Which biaxial strain in the (100) plane gives Sr2PdO3 (Immm) a volume per atom of 15.379 Å³, within 0.030 Å³? Runs with PBE in VASP are used to find it. Runs are available only at -1.5, -0.75, 0, +0.75 and +1.5 %.

The first run, at 0 %, gives 15.527 Å³.

The last result was too high. The next setting was chosen on the side indicated by a known effect. That effect is that stretching a crystal usually gives it more volume. With −0.75 %, the value is 15.372 Å³. No further runs are needed. The tolerance is met.